I wanted to know at which pressure the lattice parameter a of InAlN2 (P3m1) reaches 3.313 Å, within 0.002 Å. I answered this with calculations using PBE in GPAW 26.7.0. The answer has to come from runs at 0, 1.5, 3, 4.5 and 6 GPa, as I cannot run at any other setting.

I started at 0 GPa, which gives 3.336 Å.

So far the value is too high. Since pressure usually shortens the lattice parameters, I moved to 1.5 GPa, which gives 3.325 Å.

A straight line through the two latest runs points to about 3.1 GPa. The nearest available setting is 3 GPa, where I obtained 3.314 Å.

With this result the search is finished, after three runs in total.

The table below records every run, in the order in which I performed them.

| pressure (GPa) | a (Å) |
|---|---|
| 0 | 3.336 |
| 1.5 | 3.325 |
| 3 | 3.314 |